Among 10 crystals that contain antimony, we are looking for a minimum direct gap of 0.438 eV, within 0.060 eV, calculating one candidate after another with LDA in CP2K. From previous calculations we know the volume per atom for every candidate. Here they are:

| candidate | volume per atom (Å³) |
|---|---|
| Bi2Sb2Te3S3 (Cm) | 27.9 |
| SbAsTe2Se (R3m) | 27.4 |
| Al4SbAs2P (Pm) | 23.1 |
| TiCoSb (half-Heusler) | 16.1 |
| B4SbAs2P (P-42m) | 13.7 |
| AlInSbP (Pmm2) | 26.3 |
| BiSbTeSe2 (P2/m) | 28.3 |
| AlIn3Sb4 (P-43m) | 32.3 |
| Al4SbAsP2 (P-42m) | 22.5 |
| Na3SbS4 (I-43m) | 21.4 |

Previous calculations on crystals that contain antimony show a pattern: where the volume per atom is larger, the minimum direct gap is mostly smaller. This steers our choice. First up is BiSbTeSe2, with a minimum direct gap of 0.161 eV. To bring the value up to the target, we chose a crystal with a smaller volume per atom, namely AlInSbP at 26.3 Å³. The result is 0.320 eV. Going by a linear estimate from the last two results, the target lies at a volume per atom of about 24.8 Å³. The best match left is Al4SbAs2P at 23.1 Å³, giving 0.798 eV. The search ends here without a match. Going by the results so far and the rule that guided the search, the crystal we want should have a volume per atom between 23.1 Å³ and 26.3 Å³, but none of the untried candidates falls in that range. The closest result came from AlInSbP, at 0.320 eV.